Search for the strain along [100] under uniaxial stress that gives Ni2AuSn (Cmcm) a target mean nearest-neighbour distance

At which strain along [100] under uniaxial stress does Ni2AuSn (Cmcm) have a mean nearest-neighbour distance of 2.5856 Å? A deviation of up to 0.0004 Å is accepted. The search uses PBEsol calculations run in VASP 6.6.1. Runs are possible only at the following settings: -2.4, -1.2, 0, +1.2 and +2.4 %.

The first setting is 0 %. It yields 2.5876 Å. This value is too high. One run does not show which way to go. A second run is therefore made at +1.2 %. It gives 2.5855 Å. The tolerance is met. The search concludes with two runs in total.